# Finding a target formation energy among crystals of space group Immm that contain oxygen

The search covers 11 crystals of space group Immm that contain oxygen. Target: a formation energy of -3.01 eV/atom, within 0.06 eV/atom. Each run is one RPA@r2SCAN calculation in VASP for one candidate. The atomic positions and cells were first relaxed with r2SCAN. The mean atomic mass is already known for each candidate. The table lists it.

```
candidate  mean atomic mass (u)
Sc2TaN3O                     47
Y2TaN3O                      60
Ba2SrCaO8                    44
BaSr3O8                      44
La2TaN3O                     74
SrCa2O3                      36
SrZn2O3                      44
TaAl2N3O                     42
SrMg2O3                      31
HfSi3O8                      33
WSi3O8                       33
```

Earlier results for crystals of space group Immm that contain oxygen give a useful rule. A higher mean atomic mass mostly comes with a higher formation energy. So the mean atomic mass guides the choice. First candidate: Sc2TaN3O. Result: -1.57 eV/atom. Too high. We move to a lower mean atomic mass and pick SrMg2O3, whose mean atomic mass is 31 u. This gives -2.99 eV/atom. This is the crystal we wanted. It took two runs.